### Control of the strain along a shortest lattice vector under uniaxial stress to set the band gap of Bi2S3 (single layer)

Objective: the strain along a shortest lattice vector under uniaxial stress at which Bi2S3 (single layer) has a band gap of 0.85 eV, to within 0.02 eV. Method: LDA as implemented in CP2K 2026.2. Calculations are available only at the following settings: 0, +1.5, +3 and +6 %.

An initial run at +3 % gives 0.78 eV. The result is below the target. A single run does not indicate the direction, so +6 % is tested next, giving 0.56 eV. The linear estimate is +2.0 %. The nearest setting, +1.5 %, is calculated next and gives 0.90 eV. The search terminates with no qualifying setting. Between the neighbouring settings +1.5 % and +3 % the result crosses the target of 0.85 eV, but both values miss it by more than the tolerance. +1.5 % comes closest with 0.90 eV, and linear interpolation locates the target at roughly +2.1 %.